Matching a target longitudinal speed of sound within a set of crystals of three elements

The question is which of 14 crystals of three elements reaches a longitudinal speed of sound of 3.919 km/s within 0.100 km/s. Calculations with PBEsol in VASP address one candidate at a time. For each candidate, the mean nearest-neighbour distance is already available from earlier calculations. Values are listed below.

| candidate | mean nearest-neighbour distance (Å) |
|---|---|
| Sc2GeS (R-3m) | 2.6441 |
| K6SeS2 (I4/mmm) | 3.2059 |
| YGaO3 (Pnma) | 2.0307 |
| AlGaS3 (Cc) | 2.2340 |
| GaInN2 (Pmc2_1) | 1.9983 |
| InAuSb2 (P-4m2) | 2.6925 |
| TiAl2Ir (I-4m2) | 2.7348 |
| AlB2As3 (P3m1) | 2.1546 |
| Mg2Cd3Te5 (I-4m2) | 2.7962 |
| Y4PS3 (Pm-3m) | 2.7473 |
| Be4TeSe3 (P-43m) | 2.2633 |
| Ga2SbP (P3m1) | 2.4343 |
| Cs2Pt3S4 (Fmmm) | 2.6394 |
| CdPtPb (half-Heusler) | 2.8187 |

Earlier results for crystals of three elements show that those with a larger mean nearest-neighbour distance mostly have a lower longitudinal speed of sound. This guides the choice of candidates.

Starting with Ga2SbP, the calculation gives 4.716 km/s. A candidate with a larger mean nearest-neighbour distance should bring the value down. The next one is Sc2GeS, whose mean nearest-neighbour distance is 2.6441 Å, and it gives 5.818 km/s. For Sc2GeS the result moved the wrong way. This shows that mean nearest-neighbour distance alone does not determine the outcome. The search continues. A candidate with a larger mean nearest-neighbour distance should bring the value down. The next one is K6SeS2, whose mean nearest-neighbour distance is 3.2059 Å, and it gives 3.958 km/s. This crystal satisfies the search for 3.919 km/s. Total: three runs.